Among 9 crystals of the Cu3Au type, I looked for one with a minimum optical phonon frequency of 146 cm⁻¹, give or take 4 cm⁻¹. Each candidate was calculated separately with SevenNet-0 in SevenNet.

For each candidate, the volume per atom is already available from earlier calculations:

```
candidate  volume per atom (Å³)
Ni3Cu                    10.988
ThPt3                    19.073
GaNi3                    11.437
ThSn3                    26.956
HfAg3                    18.612
Co3Mo                    11.634
InAg3                    19.032
LuMg3                    24.582
Ag3Pt                    17.290
```

Earlier results for crystals of the Cu3Au type show that a larger volume per atom mostly goes with a lower minimum optical phonon frequency, so that's a useful guide for picking the next candidate. Starting with ThSn3, the calculated minimum optical phonon frequency is 32 cm⁻¹. The value falls short, so the search moves to a smaller volume per atom. Co3Mo, with 11.634 Å³, comes out at 138 cm⁻¹. Too low. Moving to a smaller volume per atom, the next candidate is Ni3Cu (10.988 Å³), which gives 176 cm⁻¹. That's above the target. Next is GaNi3, whose volume per atom is larger at 11.437 Å³, and it gives 147 cm⁻¹. This crystal fits 146 cm⁻¹, which means the search is over after four runs.